## Matching a set formation energy among crystals of space group Pc that contain phosphorus

The question is which of 12 crystals of space group Pc that contain phosphorus reaches a formation energy of −0.4299 eV/atom, within 0.0700 eV/atom. Candidates are calculated one after another using MACE-MPA-0 in MACE.

Earlier calculations give the volume per atom of every candidate:

```
candidate	volume per atom (Å³)
TaNbAsP	16.50
TaBiP4O10	15.39
GaInAsP	25.02
TaNbP2	15.50
Al4As3P	22.66
In4As3P	28.85
Ga4As3P	22.89
Cd2GeSnAsP3	25.82
AlGaInP3	22.70
TaSbP4O10	15.27
TaAsP4O10	15.13
Zn2SiGeP4	20.15
```

Earlier results for crystals of space group Pc that contain phosphorus show that those with a larger volume per atom mostly have a higher formation energy. This guides the choice.

A first calculation for TaBiP4O10 gives −1.8758 eV/atom. Since the value is too low, Cd2GeSnAsP3 is tried next for its larger volume per atom of 25.82 Å³. It gives −0.0684 eV/atom. A linear estimate from the last two results points to a volume per atom near 23.73 Å³. The closest remaining candidate is Ga4As3P, at 22.89 Å³, which gives −0.3730 eV/atom. Close enough to −0.4299 eV/atom, so this crystal is the one looked for.